# Selecting from films that contain caesium by ionisation energy

The task: find one of 12 films that contain caesium whose ionisation energy is 6.1 eV, within 0.1 eV. We calculate candidates one by one with HSE06 in VASP 6.6.1. All structures are first relaxed with PBEsol. Only then do we compute the values. Here is the band gap of each candidate, as known from earlier calculations.

```
candidate	crystal structure	film	band gap (eV)
CsRbSnF6(11-20)	P3m1	9.3 Å	7.3
CsSO2F(010)	Pnma	12.6 Å	5.9
Cs2RbBr3(001)	–	10 Å, Cs at the surface	5.3
Cs2SnBrCl5(100)	I4mm	14.8 Å	3.6
Cs2WBr2Cl4(110)	–	7 Å, Br at the surface	0.5
Cs2WCl4F2(110)	–	7 Å, F at the surface	0.8
Cs2PtBr6(110)	–	8 Å, Br at the surface	2.8
CsPbI3(010)	Pnma	9.5 Å	3.5
CsI(001)	rock salt	7.6 Å	4.9
Cs2KI3(001)	–	10 Å, Cs at the surface	4.5
Cs2IF(100)	P4/mbm	4.4 Å	3.3
CsF(110)	rock salt	4.3 Å	5.8
```

Earlier data on films that contain caesium show a trend. Those with a larger band gap mostly also have a higher ionisation energy. We let this trend guide the search.

Candidate one is Cs2KI3(001). The calculation gives 5.5 eV. The value falls short. We choose Cs2RbBr3(001), whose band gap of 5.3 eV is larger. The calculation yields 6.3 eV. The last two results give a linear estimate: a band gap of about 5.1 eV. We take CsI(001), at 4.9 eV, as the nearest remaining candidate. It gives 6.2 eV. So this crystal is the one we want. The search ends.